Here we have 8 crystals of space group C2. We want one whose band gap is 6.2 eV, give or take 0.1 eV. The runs use PBE+rVV10L in VASP, one candidate at a time. We did not relax the structures again. They had been relaxed with PBEsol before.

The table gives the known mean atomic mass of each candidate.

| candidate | mean atomic mass (u) |
|---|---|
| TaNb3P4 | 72.9 |
| Si2CO6 | 18.2 |
| Y2TaNbO8 | 48.3 |
| In2AgAuSn6 | 124.7 |
| Sn2CO6 | 38.4 |
| In2CoAuSn6 | 119.8 |
| Ge2CO6 | 28.1 |
| In2CuAuSn6 | 120.2 |

For crystals of space group C2, earlier results link mean atomic mass and band gap. Where the mean atomic mass is higher, the band gap is mostly smaller. This helps us pick candidates.

Our first choice is In2CoAuSn6. The calculated band gap is 0.0 eV.

The value is below the target. Next comes Ge2CO6, whose mean atomic mass is lower at 28.1 u. The result is 3.7 eV.

Too low. We need a lower mean atomic mass, so we take Si2CO6 (18.2 u). It gives 6.2 eV.

The result is close enough to 6.2 eV, and the search stops here.